### Finding the biaxial strain in the (010) plane that gives VReMo2S8 (Pmm2) a chosen density

The goal is the biaxial strain in the (010) plane at which VReMo2S8 (Pmm2) has a density of 5.72 g/cm³, to within 0.02 g/cm³. Each run uses r2SCAN+D3(BJ) in VASP 6.6.1. The choice of setting is limited to -2.4, -1.2, 0, +1.2 and +2.4 %.

The first run, at 0 %, gives 5.49 g/cm³. The result is too low, and stretching a crystal usually lowers its density. So -1.2 % is the next setting. It yields 5.60 g/cm³. A straight line through the last two results points to -2.5 %. The nearest setting we can use is -2.4 %. It gives 5.72 g/cm³. This is within the tolerance. The search ends.